Task: find the biaxial strain in the (001) plane at which the volume per atom of Sr2AlPd2 (Fdd2) reached 25.7 Å³, within 0.1 Å³. Calculations were run with PET-OMat-S in UPET. Only the settings -1, 0, +1 and +2 % were available for runs.

The series began at 0 %, with a result of 25.1 Å³. Result too low. Because stretching a crystal usually gives it more volume, the search moved to +1 %, which returned 25.4 Å³. The last two results, joined by a straight line, put the target near +2.0 %. The next run was at +2 %, the closest available, and gave 25.7 Å³. This result was close enough to the target of 25.7 Å³, within the tolerance, and the search was finished.